The aim of this part is to find the biaxial strain in the (001) plane at which the mean nearest-neighbour distance of GaN (rock salt) reaches 2.0107 Å, to within 0.0050 Å, using LDA calculations in CP2K 2026.2. Only the settings -4.5, -3, -1.5 and 0 % were available for the runs.

The first run, at 0 %, gives 2.1018 Å. Physics gives a clear hint here: stretching a crystal usually moves its atoms apart. With the value too high, the next setting to try was -3 %, and it produced 2.0388 Å. According to a straight line through the last two points, the target lies at about -4.3 %. The nearest setting that can be used is -4.5 %, which gives 2.0073 Å. This is close enough to the target of 2.0107 Å, so the search ended after three runs.